Target: band gap of Li2TaNbO6 (R3) equal to 3.541 eV, within 0.004 eV. The biaxial strain in the (0001) plane needed is found from PBEsol calculations in Quantum ESPRESSO. Calculations can be carried out at -1.6, -0.8, 0, +0.8 and +1.6 % and at no other settings.

The first run is made at +1.6 %. Result: 3.515 eV. With the first value too low and the first setting already at the edge of the range, all remaining candidates lie on one side. The run at +0.8 % followed, giving 3.540 eV. The result lies within the tolerance of the target, so the search was ended after two runs.